**Screening crystals that contain molybdenum for a target longitudinal speed of sound**

The task is to find, among 10 crystals that contain molybdenum, a crystal whose longitudinal speed of sound is 5.4 km/s within 0.1 km/s. Each candidate is computed in turn with EAM in LAMMPS. Earlier calculations give the following values of mean nearest-neighbour distance for the candidates.

```
candidate,structure,mean nearest-neighbour distance (Å)
WMo6,Fmmm,2.7290
TaMo,Cmmm,2.7795
AlAgPt2Mo12,P2/m,2.6047
AgMo3,Pm-3n,2.6249
AlPtMo6,Pm-3,2.5999
Ti3Mo,Fm-3m,2.8153
AlW2Mo3,Pm,2.7066
TaW2Mo2,C2/m,2.7276
Ag2Mo,Immm,2.8053
TaW2Mo,P2/m,2.7468
```

Since earlier results for crystals that contain molybdenum show that a larger mean nearest-neighbour distance mostly comes with a lower longitudinal speed of sound, the mean nearest-neighbour distance serves as a guide.

A first calculation on Ag2Mo returns 4.1 km/s. Too low, then. Next is AgMo3, whose mean nearest-neighbour distance of 2.6249 Å is smaller, and it yields 6.4 km/s. Next, a linear estimate gives a mean nearest-neighbour distance of about 2.7033 Å, and AlW2Mo3, with 2.7066 Å, is the closest candidate left. It gives 5.4 km/s. Here we have found the crystal in question, and no further run is needed.